Which of the crystals that contain silicon has the wanted minimum direct gap

Among 12 crystals that contain silicon, we want one with a minimum direct gap of 4.1 eV, give or take 0.2 eV. The calculations use r2SCAN in VASP 6.6.1 and treat one candidate per run. Earlier calculations give the volume per atom of each candidate, listed in the table below.

```
candidate          structure  volume per atom (Å³)
TiSi3C4                 Amm2                 11.03
SiGeO4                 I-4m2                  9.47
Si7Ge3                 I-4m2                 20.85
VCoSi           half-Heusler                 12.99
ZrSi3O8                P-4m2                 19.85
Mg3ZnSi2Sn2O12            P1                 11.14
ZnCdSi4O10              Amm2                 10.05
ZnInSiN3                  Cc                 11.85
CaSiN2                 I-42d                 12.02
HfSi5N8                   Pm                 11.37
Si10GeSn5                 P2                 24.40
Si5Ge                  P-6m2                 20.49
```

In earlier results for crystals that contain silicon, the minimum direct gap has mostly been smaller where the volume per atom is larger, so the volume per atom serves as a guide for picking candidates.

1. The first candidate is Si5Ge, and its minimum direct gap comes out as 1.2 eV.
2. Since the value is too low, we pick ZnInSiN3, whose volume per atom is smaller at 11.85 Å³. The calculation gives 2.3 eV.
3. That is too low, so the next candidate has a smaller volume per atom: SiGeO4, with 9.47 Å³. It gives 5.1 eV.
4. Drawing a straight line through the last two results, we expect the target near a volume per atom of 10.32 Å³. The closest remaining candidate is ZnCdSi4O10 at 10.05 Å³, which gives 4.0 eV.

Since this matches 4.1 eV within the tolerance, the search ends with this crystal.